For AlGa2InAs4 (P-4m2), the strain along [100] under uniaxial stress is varied until the maximum zone-centre phonon frequency without LO shift is within 0.7 cm⁻¹ of 338.5 cm⁻¹. The runs use GFN1-xTB in tblite 0.8.0. The available settings are limited to -3.6, -2.4, -1.2 and 0 %.

At -1.2 %, the first calculation gives 333.8 cm⁻¹.

Since the result is too low and the direction of change is unknown from one point, a run at 0 % is added. It yields 329.5 cm⁻¹.

The last two runs define a straight line that meets the target at about -2.5 %. Running at the nearest available setting, -2.4 %, gives 338.4 cm⁻¹.

The result lies close enough to the target of 338.5 cm⁻¹, so no further run is needed.